# A crystal of the required density of states near the Fermi level among crystals that contain titanium

Out of 11 crystals that contain titanium, the aim was to find one with a density of states near the Fermi level of 0.66 states/eV per atom, allowing 0.03 states/eV per atom. Candidates were calculated one after another with r2SCAN in the unnamed plane-wave code. From earlier calculations, the mean nearest-neighbour distance was available for all candidates, as shown here.

\begin{tabular}{lrr}
\hline
candidate & structure & mean nearest-neighbour distance (Å) \\
\hline
Ti3Bi & P6\_3/mmc & 2.878 \\
TiNb2CN2 & I4/mmm & 2.126 \\
HfTiPC & P3m1 & 2.317 \\
Ti2SiGe & P2/m & 2.614 \\
Sr2TiNbO6 & I4/m & 2.121 \\
Ti4C3O & Cmmm & 2.133 \\
TiAl2Rh & P4/mmm & 2.751 \\
TiTaN2 & Imm2 & 2.161 \\
TiTaMo2 & P2/m & 2.710 \\
Ti2Mo5 & C2/m & 2.699 \\
TiCuRuW & P4mm & 2.588 \\
\hline
\end{tabular}

For crystals that contain titanium, earlier results indicated that a larger mean nearest-neighbour distance mostly went with a higher density of states near the Fermi level. We used this to choose among the candidates.

Starting with Ti4C3O, we found a density of states near the Fermi level of 0.31 states/eV per atom.

Since the value was below the target, the search moved to a larger mean nearest-neighbour distance with HfTiPC, at 2.317 Å, which gave 0.55 states/eV per atom.

The value lay below the target, so the search moved to a larger mean nearest-neighbour distance. For TiCuRuW, with 2.588 Å, the calculation gave 0.39 states/eV per atom.

The calculation for TiCuRuW moved the result away from the target. The rule of thumb had not held here, so mean nearest-neighbour distance could not be the whole story, and we went on. Since the value was below the target, the search moved to a larger mean nearest-neighbour distance with TiAl2Rh, at 2.751 Å, which gave 0.68 states/eV per atom.

This crystal met the target within the tolerance, and the search ended after four runs.